The in-plane stress of VCrO4 (P-42_1m) depends on the biaxial strain in the (100) plane. Which biaxial strain in the (100) plane gives −3.23 GPa, within 0.70 GPa? PBE calculations in GPAW are used to find out. Runs are available only at -2.4, -1.2, +1.2 and +2.4 %.

The first run is at −2.4 %. It gives −6.52 GPa.
The value so far is too low. Since more stretching needs more tensile stress, the next setting is −1.2 %. It gives −3.21 GPa.
This is within the tolerance. The search ends.
For exactly −3.23 GPa, interpolation between runs gives about −1.21 %.